For SiGeO4 (I4_1md), the strain along [001] under uniaxial stress is changed until the maximum zone-centre phonon frequency without LO shift comes to 894.59 cm⁻¹, within 0.50 cm⁻¹. Method: PET-MAD-S 1.6. Program: UPET 0.3.1. Runs are available only at -2, -1, 0, +1 and +2 %.

The first run is at +2 %. It gives 893.02 cm⁻¹. Since the first value was too low and came from an end setting, the search can only move one way. It moves to +1 %, which gives 894.89 cm⁻¹. This is within the tolerance. The search ends.